We want the density of CsPbCl3 (cubic perovskite) to be 4.42 g/cm³, within 0.03 g/cm³, and vary the share of Cl replaced by Br to get there. The calculations use r2SCAN in GPAW. Only the following settings can be run: 0, 33.3, 66.7 and 100 %.

At 100 % the result is 4.59 g/cm³.

First run: extreme setting, value too high. Only the settings on one side remain, so 66.7 % comes next. Result: 4.44 g/cm³. This is within the tolerance, so the search stops here.